The aim is to find the pressure at which the density of Ge13Pb3 (P3m1) reaches 6.06 g/cm³, to within 0.02 g/cm³. The density is calculated with PET-OMat-S in UPET 0.3.1. Calculations are available only at the following settings: 0, 1, 2 and 4 GPa.

The search begins at 0 GPa, which gives 5.92 g/cm³. As the result to date is too low, and because pressure raises the density, the search moves to 1 GPa. This gives 6.05 g/cm³. This is within the tolerance, and the search ends after two runs.